### Searching crystals of three elements for a wanted elastic constant C11

Out of 11 crystals of three elements, we want the one with an elastic constant C11 of 107 GPa, within 20 GPa. Calculations use PET-OMat-S in UPET and treat one candidate at a time.

The volume per atom of every candidate is already known from previous calculations. The values are collected here:

```
candidate  structure  volume per atom (Å³)
BaCrSb2       I4/mmm                  31.2
ZnGeN2          P3m1                  12.0
SiC5N8          R-3m                   6.9
FeCo2Pd4        R-3m                  13.8
ZrMnC          I-4m2                  13.9
V3Al3As8          R3                  25.4
AlGa5Sb6        P31m                  30.1
Zr3HfN4         R-3m                  12.0
AlPtW6         P-4m2                  15.9
Al2SbP         P-4m2                  25.2
VRuSi          P-62m                  13.7
```

In earlier work on crystals of three elements, crystals with a larger volume per atom mostly had a lower elastic constant C11. We rely on this trend, within crystals of three elements, to pick the next candidate. Starting with AlGa5Sb6, we find an elastic constant C11 of 84 GPa. The result is below target, so V3Al3As8, with a smaller volume per atom of 25.4 Å³, is next. It gives 67 GPa. The result for V3Al3As8 moved away from the target, against the rule of thumb. So the volume per atom is not all that counts, and we continue the search. As the value falls short of the target, the next candidate is chosen with a smaller volume per atom. This is Al2SbP (25.2 Å³), which yields 120 GPa. This is the crystal that meets the target of 107 GPa, so the search is complete.